Using the share of Sn replaced by Ge to reach a given refractive index for SnF2 (P4_12_12)

At what share of Sn replaced by Ge does the refractive index of SnF2 (P4_12_12) reach 1.749, to within 0.005? We answer this with calculations using PBE in the unnamed plane-wave code. The runs are restricted to 0, 25, 50, 75 and 100 %, and no other settings can be used.

At 0 %, the first calculation gives 1.792. At the extreme setting the value is too high. With no setting further out to try, the search has to continue on the opposite side, and 50 % is the next candidate. Its result is 1.734.

Since the target falls between the values obtained at 0 % and 50 %, we try 25 %, which lies between them, and obtain 1.761. The target of 1.749 lies between the results for 25 % and 50 %, which are neighbouring settings, but neither result falls within the tolerance. The closer of the two is 25 %, with 1.761. A straight line between the two results would reach the target at about 36 %.

The following table gathers the runs described above, listed in the order they were done.

```
share replaced (%)  long-wavelength refractive index
0                                              1.792
50                                             1.734
25                                             1.761
```